We want to find the share of Si replaced by Fe at which WSi2 (I4/mmm) attains a density of states near the Fermi level of 0.125 states/eV per atom, to within 0.030 states/eV per atom. This is done with a series of calculations using vdW-DF2 in VASP. Before these calculations, the crystal structures had been relaxed with a different method, namely PBEsol. A run is possible at each of 0, 5.56, 10 and 25 %, and these are the only settings we can use.

We begin at 25 %, where the calculation yields 0.771 states/eV per atom. An extreme setting was used for the first run, and the value it produced is too high. This leaves settings on one side only, and the natural next step is 5.56 %. That run gives 0.321 states/eV per atom. The direction was correct but the step not large enough, so we continue to 0 %, which gives 0.135 states/eV per atom. This lies within the tolerance of the target, so the search ends here.